The question for this part of the work was at what strain along [110] under uniaxial stress the minimum direct gap of PbTiO3 (P4mm) comes to 2.81 eV, within 0.01 eV. We answered it with WC calculations in GPAW. All calculations start from structures that had previously been relaxed with PBE. The set of settings we were able to run comprises -0.75, 0, +0.75 and +1.5 % and nothing else.

At +0.75 %, the first calculation returned 2.78 eV. That was lower than wanted, but one run could not show which way to go, so we probed at +1.5 % as well and found 2.81 eV. That is close enough to the target of 2.81 eV, and no further runs were needed.